Task: find the pressure at which the minimum direct gap of ScAl2BiO6 (I-42m) reaches 2.788 eV, within 0.005 eV. Calculations with LDA in VASP. Runs are available only at 0, 2.5, 5, 7.5 and 10 GPa.

Start at 0 GPa. Result: 2.688 eV.

Result of the first run is below the target. That run already sat at the limit of the range, so the search can only move one way. 2.5 GPa gives 2.717 eV.

A line through the last two results gives about 8.6 GPa. Nearest setting is 7.5 GPa, result 2.768 eV.

Estimate by straight line: 9.5 GPa. Next run at 10 GPa: 2.789 eV.

The result is close enough to 2.788 eV. Search ends.